**Choosing among crystals of space group F222 by formation energy**

This example searches among 9 crystals of space group F222. The goal is a formation energy of -2.16 eV/atom, within 0.03 eV/atom. Each run calculates one candidate with PBE+U in VASP. Each candidate comes with a known mean atomic mass, shown in the table.

| candidate | mean atomic mass (u) |
|---|---|
| MgMn4CoO8 | 30.78 |
| Li4V3Mn3O12 | 24.43 |
| Li4Sc3Mn3O12 | 23.61 |
| Na4Cr3Fe3O12 | 27.61 |
| Li4V3Zn3O12 | 25.85 |
| Na4Mn3Cr3O12 | 27.49 |
| RbK2Co2O4 | 38.39 |
| Mn5CdO8 | 36.79 |
| Mn3Cr3Ag4O12 | 42.92 |

Among crystals of space group F222, a higher mean atomic mass mostly goes with a higher formation energy. This is known from earlier results, and it guides our choice. Start with Mn5CdO8. Its formation energy is -1.96 eV/atom. Too high. We move to a lower mean atomic mass and choose Na4Cr3Fe3O12 (27.61 u). This gives -1.74 eV/atom. The value for Na4Cr3Fe3O12 went away from the target. The mean atomic mass is clearly not the only factor. The search continues. We are too high. A crystal with a lower mean atomic mass should help. Li4V3Mn3O12 has 24.43 u and gives -2.27 eV/atom. By a linear estimate, the target needs a mean atomic mass of about 25.09 u. The nearest crystal left is Li4V3Zn3O12, with 25.85 u. Its value is -2.14 eV/atom. The search ends here, since this crystal is the one we looked for.